Which of these 17 films with (11-20) faces has an ionisation energy of 5.92 eV, give or take 0.08 eV? One candidate at a time, PBEsol calculations in VASP answer that. Based on earlier calculations, the candidates have the following band gap:

\begin{tabular}{lrrr}
\hline
candidate & crystal structure & film & band gap (eV) \\
\hline
Zn3Cd2Te2S3(11-20) & R3m & 4.1 Å & 2.51 \\
CdS(11-20) & wurtzite & 4.1 Å & 2.37 \\
Zn4CdSeS4(11-20) & R3m & 5.8 Å & 2.13 \\
Zn5Te2Se2S(11-20) & R3m & 4.1 Å & 2.49 \\
Mg3P2(11-20) & P-3m1 & 6.2 Å & 0.66 \\
AlGaIn2O6(11-20) & R-3 & 10.5 Å & 1.44 \\
Al2InAs3(11-20) & P3m1 & 8.2 Å & 1.09 \\
AlGa2Sb2P(11-20) & P3m1 & 8.4 Å & 0.73 \\
Al2PN(11-20) & P3m1 & 6.9 Å & 1.48 \\
Zn2Cd2Te3Se(11-20) & – & 9 Å, Se at the surface & 1.44 \\
GaAlN2(11-20) & R3m & 4.7 Å & 1.38 \\
ZnHgTeSe(11-20) & P3m1 & 12.9 Å & 0.66 \\
Mg3TeSeS(11-20) & P3m1 & 6.4 Å & 2.34 \\
Al2O3(11-20) & R3m & 9.1 Å & 3.32 \\
InBP2(11-20) & P3m1 & 7.2 Å & 0.53 \\
CaMg2Bi2(11-20) & P-3m1 & 9.5 Å & 0.63 \\
Cd5Se2S3(11-20) & R3m & 8.4 Å & 1.54 \\
\hline
\end{tabular}

To pick the next candidate, it helps that earlier results for films with (11-20) faces show the ionisation energy mostly rising with the band gap: a larger band gap tends to mean a higher ionisation energy.

The first candidate is CdS(11-20), and its ionisation energy comes out as 6.15 eV.

With the last result too high, Zn4CdSeS4(11-20) follows (band gap 2.13 eV, which is smaller), and it gives 5.89 eV.

Close enough: this is the crystal that was wanted.